# How we set the volume per atom of WMoTe2Se2 (P-6m2) by changing the biaxial strain in the (0001) plane

What we set out to find was the biaxial strain in the (0001) plane that brought the volume per atom of WMoTe2Se2 (P-6m2) to 21.98 Å³ within 0.08 Å³, using LDA calculations in VASP 6.6.1. Only the settings -1.2, 0, +1.2 and +2.4 % are admissible for the calculations.

At +2.4 %, the starting point, the calculation gave 22.51 Å³. Since stretching a crystal usually gives it more volume, and our value was too high, we went to +1.2 % next. It came out at 22.12 Å³. The direction was right but the step was too short. The next run, further on at 0 %, gave 21.73 Å³. In the end no setting worked. The target of 21.98 Å³ lay between the results for 0 % and +1.2 %, which were neighbours, but neither result fell within the tolerance. The closer one was +1.2 %, with 22.12 Å³. A straight line between the two results reached the target at about +0.8 %.